### On the biaxial strain in the (001) plane required for a prescribed mean nearest-neighbour distance of ScAlGaN3 (I4mm)

Calculations with LDA in CP2K are used to find the biaxial strain in the (001) plane at which the mean nearest-neighbour distance of ScAlGaN3 (I4mm) is 2.0310 Å, within 0.0010 Å. Calculations can be carried out only at -3, -2, -1 and 0 %.

The search begins at 0 %, where the value is 2.0153 Å.

The search began at an extreme of the available settings. The value obtained there was too low, which leaves only settings on one side. Of these, -1 % is taken next and gives 2.0233 Å.

A linear estimate from the last two runs gives about -2.0 %. Since -2 % is the nearest available setting, it is used next, yielding 2.0315 Å.

With this result inside the tolerance, the search ends.